## Screening crystals of space group C2/c by formation energy

This part looks for a crystal among 11 crystals of space group C2/c whose formation energy is -2.435 eV/atom, with a tolerance of 0.080 eV/atom. Candidates are calculated one after the other with PBEsol, using GPAW.

The table below lists the mean nearest-neighbour distance of each candidate, taken from earlier calculations.

| candidate | mean nearest-neighbour distance (Å) |
|---|---|
| InAgO | 2.16 |
| Co5B2 | 2.00 |
| LaNbO4 | 1.96 |
| Al2Ge2O7 | 1.76 |
| NaNiTe2 | 2.66 |
| FeTeO4F | 1.87 |
| SrC2S2N2 | 1.52 |
| NaInSi2O6 | 1.75 |
| TiTaNbN3 | 2.12 |
| TiTaWC3 | 2.16 |
| PtAs2 | 2.42 |

For crystals of space group C2/c, previous calculations suggest that a larger mean nearest-neighbour distance usually goes together with a higher formation energy. The search made use of this trend.

The first calculation is for TiTaNbN3 and gives -1.423 eV/atom.

This is too high, so the next candidate has a smaller mean nearest-neighbour distance: Al2Ge2O7, with 1.76 Å. It gives -2.279 eV/atom.

The last two results give a straight line. The target lies at a mean nearest-neighbour distance of about 1.69 Å. Of the candidates left, NaInSi2O6 is closest (1.75 Å). It gives -2.409 eV/atom.

This matches the target of -2.435 eV/atom within the tolerance, so the search among the crystals ends here.